For GeTe (R3m), the pressure giving an elastic constant C11 of 129 GPa, to within 2 GPa, was sought through a series of calculations with PBEsol in VASP. The available settings were limited to 0, 1.5, 3 and 4.5 GPa, and no runs were made at other values.

At 0 GPa, the starting point, the result was 106 GPa. The first run, at an extreme setting, had fallen short of the target. With only one direction open, 3 GPa came next. Its result was 130 GPa. With 130 GPa at 3 GPa, the target of 129 GPa was met after two runs.